I need the biaxial strain in the (100) plane at which AlCu (C2/m) has a density of 5.55 g/cm³, with a tolerance of 0.01 g/cm³. To find it I ran EAM calculations in LAMMPS at several settings. The settings open to me are -2.4, -1.2, 0 and +1.2 %. Nothing in between can be run.

Starting point: +1.2 %, with a result of 5.53 g/cm³. It is known that stretching a crystal usually lowers its density. The value I have is too low, so I stepped to −1.2 % on the appropriate side and obtained 5.65 g/cm³. The target lies between the results at −1.2 % and +1.2 %, so I ran 0 % next. It gives 5.59 g/cm³. No setting meets the target. The target of 5.55 g/cm³ lies between the results for 0 % and +1.2 %, which are neighbours, but neither is within tolerance. The closest is +1.2 % with 5.53 g/cm³. A straight line between the two results reaches 5.55 g/cm³ at about +0.8 %.